## Finding the pressure that gives TiO2 (C2/m) the required lattice parameter b

The question is at which pressure the lattice parameter b of TiO2 (C2/m) reaches 3.7244 Å, within 0.0020 Å. We answer it with PBE calculations in VASP. Keep in mind that the calculations are available at 0, 2, 4 and 6 GPa and at no other settings.

Starting at 0 GPa, we obtain 3.7598 Å. At this point the result is too high. It is known that pressure usually shortens the lattice parameters. Following that, the next run uses 2 GPa, and the value there is 3.7478 Å. A straight line through the last two runs reaches the target at about 5.9 GPa. The nearest available setting is 6 GPa, which gives 3.7252 Å. That meets the target within the tolerance, which ends the search after three runs.

The following table gives each run in turn, in the same order as they were made.

```
pressure (GPa)   b (Å)
0               3.7598
2               3.7478
6               3.7252
```